At which biaxial strain in the (001) plane does the density of In5As3N2 (C2) equal 6.146 g/cm³, within 0.005 g/cm³? The question is answered by PET-MAD-S 1.6 calculations in UPET. Results may be obtained at -1.5, -1, -0.5 and 0 %, but not at intermediate or other settings.

The initial run is made at -1 % and gives 6.208 g/cm³. At this stage the result was too high. It is known that stretching a crystal usually lowers its density. Accordingly, the search moved to 0 %, where the calculated value was 6.146 g/cm³. As this is within the tolerance of the target value, no further runs were made. The search required two runs.